### A target minimum direct gap among crystals of space group Cm

Target: a minimum direct gap of 2.84 eV, within 0.09 eV, among 11 crystals of space group Cm. Candidates were calculated one by one with r2SCAN in VASP. For all candidates the mean atomic mass is already available:

```
candidate,mean atomic mass (u)
MgCd2HgTe4,120.01
In2Se2S,83.93
Au2HgSnSe3S,122.78
CuCNO,26.39
Y2HfGeO7,49.18
GaB3P4,28.26
Al5AsP4,33.37
YGaIn4N6,58.50
Zn2PbTe2Se,112.02
Zr2Sn2SeS7,60.27
MgCd7O8,58.70
```

Going by earlier results for crystals of space group Cm, candidates with a higher mean atomic mass should mostly have a smaller minimum direct gap, so the choice is made on that basis. For MgCd7O8, the first candidate, the minimum direct gap is 0.49 eV. Below the target, hence a lower mean atomic mass: GaB3P4, with 28.26 u, gives 1.05 eV. The value is too low, so the next candidate, CuCNO, has a lower mean atomic mass (26.39 u). It yields 2.81 eV. So this is the one, and the search is complete after three runs.